The target is a volume per atom of 17.06 Å³ for K4CrPtF12 (R-3m), with a tolerance of 0.01 Å³. The setting to be varied is the biaxial strain in the (0001) plane. All runs use PBE in the unnamed plane-wave code. Calculations are available only at the following settings: 0, +0.5, +1 and +1.5 %.

The first run, at 0 %, gives 16.88 Å³. So far the result is too low. It is known that stretching a crystal usually gives it more volume. The search therefore moves to +1 %. The value there is 17.07 Å³. The target of 17.06 Å³ is thus met. The search required two runs.